At what biaxial strain in the (0001) plane does Al5Ir (R-3c) arrive at a mean nearest-neighbour distance of 2.6733 Å, give or take 0.0040 Å? The search below answers this with PET-OMat-S calculations in UPET 0.3.1. Runs are available at -1.6, -0.8, 0, +0.8 and +1.6 % and at no other settings.

The search begins at +0.8 %, where the result is 2.7143 Å. It is known that stretching a crystal usually moves its atoms apart. Since the value found so far is too high, the search shifts accordingly to −0.8 %, where the result is 2.6759 Å. That is within the tolerance, so the search ends there, after two runs.